This memo records a search for the biaxial strain in the (001) plane at which TiSi2O6 (C2) has a density of 2.447 g/cm³, within 0.006 g/cm³, using RPBE in SIESTA. Calculations can be carried out for -1.5, -0.75, 0, +0.75 and +1.5 % only, and at no other setting.

A first calculation at 0 % returns 2.466 g/cm³. Status: too high. Because stretching a crystal usually lowers its density, the search moves to +0.75 %, which yields 2.434 g/cm³. The results for the adjacent settings 0 % and +0.75 % enclose 2.447 g/cm³, yet each lies outside the tolerance. The closest result belongs to +0.75 % and amounts to 2.434 g/cm³. Joining the two results by a straight line gives an estimate of about +0.45 % for the target.